Searching crystals of space group P6_3/mmc for a chosen density

The question is which of 11 crystals of space group P6_3/mmc has a density of 6.27 g/cm³, within 0.20 g/cm³. We calculate the density with LDA in ABINIT 10.8.3, one candidate at a time.

What we already know for every candidate is the mean atomic mass, listed here.

```
candidate	mean atomic mass (u)
WS2	83
Nb2AsC	68
Si	28
C	12
Ti2Sn	71
BaH2	46
MoS2	53
BaF2	58
Na	23
Ge	73
Cu	64
```

For crystals of space group P6_3/mmc, the mean atomic mass and the density have mostly risen together in earlier results: a higher mean atomic mass, a higher density. That tells us where to look next.

We start with WS2, and its density comes out at 7.98 g/cm³.

The result is above the target, so we pick a crystal with a lower mean atomic mass, namely Nb2AsC at 68 u, and get 8.21 g/cm³.

Against what the rule of thumb suggests, Nb2AsC takes us further from the target, which shows the mean atomic mass isn't the whole story. We're over the target, so the next candidate should have a lower mean atomic mass. MoS2 has 53 u, and it comes out at 5.21 g/cm³.

Using a straight line through the two latest results, we'd want a mean atomic mass of about 58 u. Among those left, BaF2 is nearest at 58 u, and its result is 6.15 g/cm³.

So this crystal is the match, and the search ends after four runs.